At what thickness of a film with (11-20) faces does AlGaIn2Sb4 (P3m1) reach an ionisation energy of 5.14 eV, within 0.02 eV? To find out, I run calculations with PBEsol in the unnamed plane-wave code. The setup allows runs at 4.5, 6.7, 8.9 and 11.2 Å, with no settings in between or beyond these.

First run: at 11.2 Å, the value is 4.76 eV. Only one direction is open now. The first run used the setting at the edge of the range and fell short, so the next run uses 6.7 Å. Its result is 4.96 eV.

The value changed the right way but not enough, so I go on to 4.5 Å, which gives 5.14 eV. This meets the target of 5.14 eV within the tolerance, which ends the search.